Which of 9 crystals that contain palladium has a maximum atomic spin moment of 6.69 μB, within 0.10 μB? Each candidate is calculated in turn. The calculations use PBE+U in VASP 6.6.1. The volume per atom of every candidate is known from earlier calculations. It is listed below.

```
candidate   structure  volume per atom (Å³)
MnIn2Pd3O8        P-1                 12.22
GdAlPd2          Pnma                 19.02
KMnPdF5          Imma                 16.45
GdPd2Ge          Pnma                 18.94
Gd2Pd7P4       Pmn2_1                 16.85
Co2PdP2O8      P2_1/c                 12.00
Sr3MnPdO6        R-3c                 14.13
GdNb2CuPd8     I4/mmm                 16.29
GdPd2Rh3       P6_322                 16.38
```

The candidates are crystals that contain palladium. For such crystals that contain palladium, earlier results link a larger volume per atom with a larger maximum atomic spin moment in most cases. The choice relies on this link.

The search starts with GdAlPd2. The result is 6.93 μB. This lies above the target. The search moves to a smaller volume per atom. The candidate is GdPd2Ge (18.94 Å³), and it gives 6.91 μB. Too high. The next pick is Gd2Pd7P4, whose volume per atom is smaller, at 16.85 Å³. The result is 6.90 μB. The result is too high. Next comes KMnPdF5, with a smaller volume per atom of 16.45 Å³. Its value is 4.64 μB. After four runs, the search stops. The wanted crystal should have a volume per atom from 16.45 Å³ to 16.85 Å³. That follows from the results and the rule used so far. No candidate left to try lies in this interval. The closest result is that of Gd2Pd7P4, with 6.90 μB.